**Searching crystals that contain sulfur for a chosen longitudinal speed of sound**

Which of 14 crystals that contain sulfur has a longitudinal speed of sound of 4.990 km/s, within 0.100 km/s? To answer this, we calculate the longitudinal speed of sound with PET-OMat-S in UPET, one candidate at a time. For each candidate, the volume per atom is known from earlier calculations:

```
candidate          volume per atom (Å³)
Be3HgSeS3 (P3m1)                  17.60
Pb6Te3Se2S (C2/m)                 32.13
Zn4Be2Se3S3 (Cm)                  19.75
Li2InBS4 (I-4)                    19.10
Sn4Te2SeS (P2/m)                  29.47
Cd3Hg2SeS4 (R3m)                  27.21
Ru2Sb2TeS (P2_1)                  20.75
InCd2CuS4 (I-42m)                 23.84
Cu4AgS4 (P-3m1)                   17.18
CsLiAu2S2 (C2/m)                  32.62
CdHg5S6 (P31m)                    26.87
KCrSeS (R3m)                      22.26
CdHgTeS (P2)                      28.30
In2NiS4 (spinel)                  20.93
```

Among crystals that contain sulfur, earlier results show a general pattern: where the volume per atom is larger, the longitudinal speed of sound is mostly lower. This helps guide the search.

The first candidate is InCd2CuS4, with a longitudinal speed of sound of 4.326 km/s.

As the value falls short of the target, a crystal with a smaller volume per atom is chosen next. This is In2NiS4, at 20.93 Å³, and the result is 4.445 km/s.

Below the target: a smaller volume per atom is needed, and Be3HgSeS3, at 17.60 Å³, gives 5.054 km/s.

That is close enough to 4.990 km/s, and the search ends with this crystal.